Crystals of space group P3m1 screened by density

Among 9 crystals of space group P3m1, one with a density of 7.9 g/cm³, within 0.2 g/cm³, was sought. Each candidate was calculated in turn with optB88-vdW in VASP 6.6.1. Each candidate's mean atomic mass was known beforehand, as listed here.

```
candidate  mean atomic mass (u)
SiC5                       14.7
SiSeS                      46.4
SnSeS                      76.6
TiMoC                      51.9
GeSeS                      61.2
W2SeS3                     90.5
GeC                        42.3
MoSi2C3                    31.4
ZrHfSO                     79.4
```

Earlier results for crystals of space group P3m1 showed that those with a higher mean atomic mass mostly had a higher density. This guided the choice of candidates.

TiMoC was taken as the first candidate. Its density was 6.8 g/cm³.

Since the value was too low, GeSeS was calculated next, as its mean atomic mass of 61.2 u was higher. The result was 4.6 g/cm³.

The result for GeSeS moved away from the target, against the rule of thumb, so the mean atomic mass was not all that mattered. The search continued. To raise the value, a higher mean atomic mass was needed. W2SeS3, with a mean atomic mass of 90.5 u, came next and gave 7.9 g/cm³.

The value was within the tolerance, so this crystal was taken as the result of the search.